Finding the thickness of a film with (11-20) faces that gives MgFeB4 (P6/mmm) its wanted surface energy

Calculations with PBE in VASP 6.6.1 tell us at which thickness of a film with (11-20) faces the surface energy of MgFeB4 (P6/mmm) equals 1.76 J/m² within 0.01 J/m². Only the settings 4.5, 6, 7.5 and 9 Å are available for a run, and the search stays within them.

At 4.5 Å, the first calculation yields 2.09 J/m². The search starts at the end of the available range, but the value there is too high. As a result, every remaining candidate lies on one side, and 7.5 Å comes next. It yields 1.79 J/m². The value moves toward the target without reaching it. A run further on, at 9 Å, returns 1.76 J/m². The search ends here, since the result matches 1.76 J/m² within the tolerance.

We now gather the runs described so far into one table, keeping the order in which they are carried out.

| thickness (Å) | surface energy (J/m²) |
|---|---|
| 4.5 | 2.09 |
| 7.5 | 1.79 |
| 9 | 1.76 |